Target: a film height of 6.685 Å for SbAsTe2Se (single layer), within 0.020 Å. Parameter: biaxial strain in its plane. Method: PBE in GPAW 26.7.0. Runs are limited to 0, +1.5, +3 and +6 %.

Run 1 at 0 % gives 6.869 Å. The first run used a setting at one end of the range, and its result was too high. Only settings on one side of it remain, so +1.5 % is run next. It gives 6.773 Å. A linear estimate from the last two points puts the target near +2.9 %. The run at +3 %, the closest available setting, gives 6.678 Å. The result is within the tolerance, so no further runs are needed. Total: three runs.